Share of C replaced by Si needed for a target density of CN (Pnnm)

For CN (Pnnm), the density depends on the share of C replaced by Si. Runs with PBEsol in VASP find the share of C replaced by Si that gives 3.17 g/cm³, within 0.04 g/cm³. The available settings are 0, 25, 50, 75 and 100 %. No other setting can be run.

First run at 0 %. Result: 3.52 g/cm³. Run 1 was at an end of the available range. The value was too high. The search continues on the one remaining side. Setting 25 % gives 3.35 g/cm³. A straight line through the last two runs reaches the target at about 51 %. The nearest available setting is 50 %. It gives 3.16 g/cm³. This is within the tolerance. The search ends.